In this example, the pressure is sought at which the mean nearest-neighbour distance of ZrC (rock salt) reaches 2.3466 Å, within 0.0010 Å. The question is answered by calculations with r2SCAN in VASP 6.6.1. Runs are restricted to a fixed set of settings, namely 0, 1.5, 3 and 6 GPa.

At 1.5 GPa, the first run gives 2.3514 Å. The result obtained so far is too high. This can be corrected by using the fact that pressure usually brings the atoms closer together. On that basis 3 GPa is chosen, giving 2.3465 Å. The target is therefore met within the tolerance, and the search ends here after two runs. For exactly 2.3466 Å, a setting of about 2.97 GPa would be needed, if the runs are interpolated.